## Matching a required maximum gap near the Fermi level within indium-doped crystals

Sought: one of 13 indium-doped crystals with a maximum gap near the Fermi level of 0.465 eV, within 0.100 eV. Candidates are calculated one at a time with PBE in the unnamed code.

Values of the distance to the site's neighbours, taken from earlier calculations, are listed for all candidates.

| candidate | crystal structure | defect | mean distance to neighbours (Å) |
|---|---|---|---|
| MgRh2O4 | spinel | In-doped, cell of 56 atoms | 2.155 |
| SiGe | P1 | In-doped, cell of 48 atoms | 2.576 |
| ZrPdSn | half-Heusler | In-doped, cell of 24 atoms | 2.788 |
| SnO2 | Pbcn | In-doped, cell of 24 atoms | 2.178 |
| Ga2HgS4 | I-4 | In-doped, cell of 35 atoms | 2.584 |
| Cd2TeSe | P-4m2 | In-doped, cell of 32 atoms | 2.846 |
| SiC | P6_3mc | In-doped, cell of 32 atoms | 2.132 |
| AlN | wurtzite | In-doped, cell of 48 atoms | 2.121 |
| PbTiO3 | I4/m | In-doped, cell of 40 atoms | 2.341 |
| Zn2SiGeAs4 | I-4 | In-doped, cell of 32 atoms | 2.620 |
| Si4SnC5 | I-4m2 | In-doped, cell of 50 atoms | 2.182 |
| SrSnB2O6 | R-3 | In-doped, cell of 40 atoms | 2.175 |
| Y2Si2O7 | C2/m | In-doped, cell of 44 atoms | 2.215 |

Earlier results for indium-doped crystals show that a larger distance to the site's neighbours mostly goes with a smaller maximum gap near the Fermi level. This guides the choice of candidates.

1. The search starts with In-doped SrSnB2O6, which gives 3.468 eV.
2. This is too high, so the next candidate has a larger distance to the site's neighbours: In-doped ZrPdSn, with 2.788 Å. It gives 0.461 eV.

This is within the tolerance, and the search stops at this crystal after two runs.